We search for the biaxial strain in the (001) plane that brings the band gap of RbBr (rock salt) to 6.804 eV, with a tolerance of 0.005 eV. Each run uses G0W0@PBE in ABINIT 10.8.3. Before the calculations, each structure was relaxed using PBEsol. The choice of settings is limited to -1.6, -0.8, 0, +0.8 and +1.6 %.

We start at 0 % and obtain 6.785 eV.

Too low, but a single point does not tell the direction. The second run, at +1.6 %, gives 6.731 eV.

The linear estimate from the last two runs is about -0.56 %. We use the closest setting, -0.8 %, and get 6.807 eV.

The deviation from the target of 6.804 eV is within the tolerance, so no further runs are needed.